Calculations with r2SCAN+rVV10 in VASP 6.6.1 are used to find the pressure at which the minimum direct gap of Ge2Sn2Se3S (Pm) comes to 0.63 eV, within 0.03 eV. The available runs cover 0, 1.5, 3 and 4.5 GPa and nothing in between.

Starting from 0 GPa, the calculation gives 0.97 eV.

An extreme setting was tried first, and the result was too high. The settings on the far side of it do not exist, so the search turns to 3 GPa. This run gives 0.56 eV.

The target lies between the results at 0 GPa and 3 GPa, so the next run goes to 1.5 GPa, between the two. It gives 0.73 eV.

Between 1.5 GPa and 3 GPa, neighbours among the available settings, the results bracket the target of 0.63 eV without either landing inside the tolerance. 3 GPa comes closest, at 0.56 eV. Linear interpolation places the target at about 2.4 GPa.